### Share of P replaced by Sb required for a given lattice parameter c of InP (wurtzite)

For InP (wurtzite), the share of P replaced by Sb is varied until the lattice parameter c equals 7.036 Å within 0.009 Å. Each run uses GFN1-xTB in tblite. The settings at which a run can be performed are 0, 5.56, 12.5 and 25 %, and no intermediate values are available.

A first calculation at 5.56 % gives 7.001 Å. This is below the target. One run does not show which direction raises the value, so a second run is made at 25 %. It gives 7.155 Å. A straight line through the last two runs reaches the target at about 10.0 %. The nearest available setting is 12.5 %, which gives 7.039 Å. With this result inside the tolerance of the target, the search is complete.